Among crystals of space group P-6m2, one with the right Fermi velocity

Among 12 crystals of space group P-6m2, we look for one whose Fermi velocity is 5.500 ×10⁵ m/s, give or take 0.080 ×10⁵ m/s, using LAK in VASP to calculate one candidate after another. The structures themselves come from an earlier relaxation with PBE. What is known in advance is the mean atomic mass of each candidate, given in the following table.

\begin{tabular}{lr}
\hline
candidate & mean atomic mass (u) \\
\hline
Pd2TeSe & 104.9 \\
Co2NiPd & 70.7 \\
ZrTiN2 & 41.8 \\
HfVN2 & 64.4 \\
AlCo2Ni & 50.9 \\
CoBC & 27.3 \\
ZrCrN2 & 42.8 \\
Fe2BiP & 87.9 \\
TaNbN2 & 75.5 \\
HfNbN2 & 74.9 \\
HfTiN2 & 63.6 \\
Co2NiRu & 69.4 \\
\hline
\end{tabular}

The search is guided by earlier results for crystals of space group P-6m2, in which a higher mean atomic mass usually came with a higher Fermi velocity.

We begin with HfTiN2. Its Fermi velocity comes out as 4.912 ×10⁵ m/s. The value is below the target, so the next choice is HfNbN2, with a higher mean atomic mass of 74.9 u, and it gives 5.556 ×10⁵ m/s. HfNbN2 gives 5.556 ×10⁵ m/s, close enough to 5.500 ×10⁵ m/s, and the search is complete after two runs.